## Setting the strain normal to the plane of Co4Pd (I4/mmm) by varying the biaxial strain in the (100) plane

The strain normal to the plane of Co4Pd (I4/mmm) depends on the biaxial strain in the (100) plane. Runs with PBEsol in Quantum ESPRESSO are used to find where it comes to −0.520 %, within 0.100 %. Runs can only be done at -1.5, -0.75, +0.75 and +1.5 %. Nothing in between is available.

A first run at −0.75 % gives a value of 0.551 %.

We know that a crystal that is stretched in a plane usually gets thinner across it. With the value so far too high, the next setting to try is +0.75 %. It gives −0.558 %.

That is close enough to the target of −0.520 %, so the search stops here after two runs.

Linear interpolation between the runs places an exact −0.520 % near +0.699 %.